Out of 9 crystals of space group Pm that contain phosphorus, we look for one with an estimated Vickers hardness of 4.5 GPa, within 0.1 GPa, and compute the estimated Vickers hardness one candidate at a time with MACE-MPA-0 in MACE. Here is the formation energy for each candidate, taken from earlier calculations.

```json
[
  {"candidate": "In6As4PN", "formation energy (eV/atom)": -0.1256},
  {"candidate": "Al2In2SbP3", "formation energy (eV/atom)": -0.2605},
  {"candidate": "Al2In2AsP3", "formation energy (eV/atom)": -0.3722},
  {"candidate": "InBAsP", "formation energy (eV/atom)": 0.0856},
  {"candidate": "In3SbAsP", "formation energy (eV/atom)": -0.1673},
  {"candidate": "AlGaSbP", "formation energy (eV/atom)": -0.3087},
  {"candidate": "AlGa2BP3N", "formation energy (eV/atom)": -0.3349},
  {"candidate": "Ga3In5Sb4P4", "formation energy (eV/atom)": -0.1622},
  {"candidate": "Ga4Sb2AsP", "formation energy (eV/atom)": -0.2461}
]
```

Here the formation energy helps us. For crystals of space group Pm that contain phosphorus, earlier results show that a higher formation energy mostly means a lower estimated Vickers hardness, so we pick candidates accordingly.

We begin with In3SbAsP and get 3.0 GPa. That is too low, so we pick a crystal with a lower formation energy: Al2In2AsP3, at -0.3722 eV/atom, which gives 5.0 GPa. A straight line through the last two results aims at a formation energy near -0.3210 eV/atom. So we run AlGaSbP, whose formation energy of -0.3087 eV/atom is the closest left, and get 4.9 GPa. That lands too high. We choose Ga4Sb2AsP, which has a higher formation energy of -0.2461 eV/atom, and get 4.5 GPa. This crystal fits 4.5 GPa, and the search ends here after four runs.